The aim is to find the pressure at which the mean nearest-neighbour distance of V3GeSnC3 (Pmm2) equals 2.0027 Å to within 0.0010 Å. Calculations were performed with PBEsol in VASP 6.6.1. Within this data set, the setting takes the values 0, 2, 4 and 6 GPa only.

Starting at 0 GPa, the calculation gives 2.0176 Å. The value obtained so far is too high, and pressure usually brings the atoms closer together. The search therefore moved to 2 GPa, where the result is 2.0101 Å. A straight line through the last two runs reaches the target at about 4.0 GPa. The nearest available setting is 4 GPa, which gives 2.0030 Å. This meets the target within the tolerance, so the search terminates.

All runs are summarized in the table below, in the sequence in which they were carried out.

| pressure (GPa) | mean nearest-neighbour distance (Å) |
|---|---|
| 0 | 2.0176 |
| 2 | 2.0101 |
| 4 | 2.0030 |